For Al3AsP2 (Imm2), the strain along [001] under uniaxial stress is varied until the volume per atom is within 0.01 Å³ of 21.18 Å³. The runs use PBEsol in VASP 6.6.1. Results can be obtained for -1, 0, +1 and +2 %, and for no setting in between or beyond.

The first run, at 0 %, gives 21.24 Å³. So far the result is too high. It is known that stretching a crystal usually gives it more volume. This points to −1 % as the next setting, and it gives 21.18 Å³. This run is within the tolerance. No further settings are tried.